The target was a lattice parameter c of 4.327 Å for Rb4CuPBr3 (P-6m2), with a tolerance of 0.003 Å, and the setting to find was the pressure. All runs used MACE-MPA-0 in MACE. I was limited to runs at 0, 0.5, 1 and 2 GPa, so no intermediate settings were tried.

The first run, at 1 GPa, gave 4.291 Å.

The result so far was too low, and pressure usually shortens the lattice parameters. That pointed to 0 GPa as the next setting, which gave 4.329 Å.

That was within the tolerance of the target, so the search stopped there.

If one interpolates between the runs, 4.327 Å exactly would fall at about 0.053 GPa.